# Selecting from crystals of space group R-3m by minimum direct gap

The question is which of 11 crystals of space group R-3m has a minimum direct gap of 0.499 eV. A tolerance of 0.100 eV is allowed. Each candidate is calculated one at a time with PBE in FLEUR MaX-R8.1. The geometry of each crystal was first relaxed with PBEsol.

For every candidate, the mean atomic mass is already known. It is listed below.

| candidate | mean atomic mass (u) |
|---|---|
| Pb5TeSe2S2 | 138.57 |
| MgSnSe2 | 75.24 |
| GaAlN2 | 31.18 |
| Y2AlIn2N5 | 50.45 |
| GaInN2 | 53.14 |
| SrCaF4 | 33.95 |
| Sc2InBN4 | 33.95 |
| B6P | 13.69 |
| YInN2 | 57.94 |
| HfTiO4 | 48.39 |
| NaCoO2 | 28.48 |

The choice rests on earlier results for crystals of space group R-3m. There, a higher mean atomic mass mostly comes with a smaller minimum direct gap.

We start with SrCaF4. The result is 7.267 eV.

The value is too high. We choose Pb5TeSe2S2, whose mean atomic mass is higher, at 138.57 u. It returns 0.368 eV.

The result lies below the target. So we move to a lower mean atomic mass. MgSnSe2, with 75.24 u, gives 0.449 eV.

This matches the target of 0.499 eV. The crystal sought is found after three runs.